The aim is to find the pressure at which Zn3GaInO6 (R3m) attains a minimum direct gap of 1.111 eV (tolerance 0.009 eV). Calculations with PBEsol in Quantum ESPRESSO are used to answer this. The admissible settings are limited to 0, 3, 6 and 12 GPa.

The run at 3 GPa returns 1.062 eV. A second run is needed to find the direction, the first value being too low. It is made at 12 GPa and gives 1.193 eV.

On a linear estimate from the last two runs, about 6.4 GPa is required. The run at 6 GPa, closest to this, gives 1.108 eV. The value is sufficiently close to the target of 1.111 eV, and the search is complete after three runs.